Screening films with (11-20) faces for a target electron affinity

To find a crystal among 9 films with (11-20) faces with an electron affinity of 2.1 eV (within 0.1 eV), candidates were calculated one after another at the WC level using GPAW 26.7.0. Structural relaxation preceded these calculations and was done with PBEsol.

For each candidate, the table below gives the band gap obtained in earlier calculations.

```json
[
  {"candidate": "InTlS2(11-20)", "crystal structure": "R-3m", "film": "7.7 Å", "band gap (eV)": 0.925},
  {"candidate": "HgCdTe2(11-20)", "crystal structure": "R3m", "film": "6.9 Å", "band gap (eV)": 1.112},
  {"candidate": "AlSb(11-20)", "crystal structure": "wurtzite", "film": "13.1 Å", "band gap (eV)": 1.073},
  {"candidate": "Cd2AsCl(11-20)", "crystal structure": "P3m1", "film": "6.6 Å", "band gap (eV)": 0.995},
  {"candidate": "BaCaS2(11-20)", "crystal structure": "R-3m", "film": "8.5 Å", "band gap (eV)": 2.061},
  {"candidate": "LiCuBrCl(11-20)", "crystal structure": "P3m1", "film": "5.8 Å", "band gap (eV)": 2.423},
  {"candidate": "AlIn3P4(11-20)", "crystal structure": "P3m1", "film": "10.2 Å", "band gap (eV)": 1.466},
  {"candidate": "AlGaInP3(11-20)", "crystal structure": "P3m1", "film": "5.9 Å", "band gap (eV)": 0.527},
  {"candidate": "Li3AgPCl(11-20)", "crystal structure": "R3m", "film": "3.5 Å", "band gap (eV)": 1.301}
]
```

Earlier results for films with (11-20) faces show that those with a larger band gap mostly have a smaller electron affinity. This guides the choice among the candidates.

1. Calculated first, Cd2AsCl(11-20) has an electron affinity of 4.3 eV.
2. With the result above the target, we turned to BaCaS2(11-20), whose band gap of 2.061 eV is larger, and found 2.1 eV.

The target of 2.1 eV is met by BaCaS2(11-20), with 2.1 eV, after two runs.